Identification of a crystal with a target band gap among films that contain scandium

Which of the 12 films that contain scandium has a band gap of 2.748 eV? A result within 0.100 eV is accepted, and the band gap is obtained for each candidate separately from PBEsol calculations in Quantum ESPRESSO 7.5.

Earlier calculations provide the mean nearest-neighbour distance for every candidate, as given in the following table.

```
candidate,crystal structure,film,mean nearest-neighbour distance (Å)
ScGaN2(11-20),R3m,5.0 Å,1.927
Sc3C2F(11-20),P-3m1,5.0 Å,2.158
YSc2N3(10-10),P-3m1,8.5 Å,2.090
NaScSi2O6(001),C2/c,5.1 Å,1.708
YSc(11-20),WC type,10.3 Å,3.231
Y2ScInN4(110),P4mm,11.9 Å,2.266
ScIrSi3(100),I4mm,4.1 Å,2.448
ScVSi2(010),Pmc2_1,15.1 Å,2.468
Sc3AlInN5(010),Imm2,9.0 Å,2.152
ScAg(110),CsCl type,14.4 Å,2.853
ScInO3(0001),R-3,19.2 Å,2.061
Y2Sc3N5(100),C2/m,19.0 Å,2.200
```

The selection is guided by earlier results for films that contain scandium, in which a larger mean nearest-neighbour distance mostly accompanies a smaller band gap.

The search is begun with Y2Sc3N5(100), for which 0.306 eV is obtained.

A value below the target calls for a crystal with a smaller mean nearest-neighbour distance. The choice falls on ScGaN2(11-20) (1.927 Å), which yields 1.194 eV.

As the result is too low, NaScSi2O6(001) is taken next, its mean nearest-neighbour distance of 1.708 Å being smaller. The calculation gives 2.781 eV.

The crystal sought has thus been found, after three runs.